Choosing the strain along [010] under uniaxial stress for a desired volume per atom in NbAsP (Cm)

Using SevenNet-0 as run in SevenNet 0.13.0, calculations are performed for NbAsP (Cm) at several values of the strain along [010] under uniaxial stress until its volume per atom lies within 0.009 Å³ of 17.529 Å³. Runs can be carried out only at -2.25, -1.5, -0.75 and 0 %, so the answer has to be found among these settings.

Starting at 0 %, the calculation returns 17.640 Å³. Stretching a crystal usually gives it more volume, as is known from physics. With the current value too high, this fixes the side on which the next setting lies, and −0.75 % was therefore run. Its result was 17.584 Å³. The last two runs define a straight line that crosses the target at about −1.49 %. Of the available settings, −1.5 % is closest, and it yields 17.527 Å³. This is close enough to the target to end the search, which took three runs in total.